The task: find the biaxial strain in the (0001) plane that gives Se (P3_121) a minimum direct gap of 0.510 eV, within 0.010 eV. We calculate with PBE+D3 in GPAW. Only a fixed set of settings is available: -2.25, -1.5, -0.75 and 0 %.

We start at 0 %. The result is 0.660 eV. The first run used a setting at one end of the range and gave a value that is too high. Only settings on one side remain. The next run therefore uses -1.5 %, which gives 0.516 eV. This lies within the tolerance of the target, so the search ends.